# Locating the pressure at which AlInAs2 (P-4m2) attains a target band gap

This study identifies, by calculation, the pressure required for the band gap of AlInAs2 (P-4m2) to equal 0.791 eV within 0.030 eV. All runs use PBEsol as implemented in Quantum ESPRESSO 7.5. Runs are available exclusively at 0, 2, 4, 6 and 8 GPa, and no intermediate settings were examined.

Starting at 0 GPa, we obtain 0.616 eV. The starting setting lay at the end of the available range and produced a value that was too low. Only settings on one side are thus admissible, and 2 GPa, tested next, gives 0.794 eV. Agreement with 0.791 eV is thus achieved within the tolerance, concluding the search after two runs. Interpolation indicates that exactly 0.791 eV corresponds to roughly 1.97 GPa.